The aim here is to find the pressure at which Se2C (rutile) has a minimum direct gap of 1.780 eV, give or take 0.040 eV, using calculations with SOGGA in VASP. The crystal structures had already been relaxed with HSE06+D3 before these calculations were made. The choice is limited, as the calculations can be carried out only at 0, 1, 2, 3 and 4 GPa.

We begin at 3 GPa, which yields 1.659 eV.

The value falls short of the target. With only one point, the direction is not yet clear, so we try 1 GPa next, which yields 1.998 eV.

A linear estimate from the last two runs points to roughly 2.3 GPa, so the next run is at 2 GPa, the nearest available, giving 1.796 eV.

That lies within the tolerance, and no further runs are needed.